At which pressure does the density of InSe (P6_3/mmc) reach 5.59 g/cm³, within 0.03 g/cm³? Calculations with PBE+D3(BJ) in the unnamed plane-wave code are used to answer this question. Within this study, a crystal can be computed at -1, 0, 0.3, 0.7, 3, 5, 7.5 and 10 GPa only.

At 0 GPa, the starting point, the calculation returns 5.45 g/cm³.

It is well established that pressure raises the density. As the current result was too low, the setting 0.3 GPa was the sensible next choice, and it returned 5.51 g/cm³.

The two latest results, joined by a straight line, suggest about 0.70 GPa. At 0.7 GPa, the closest available value, the calculation gives 5.59 g/cm³.

With this result inside the tolerance, the search is complete after three runs.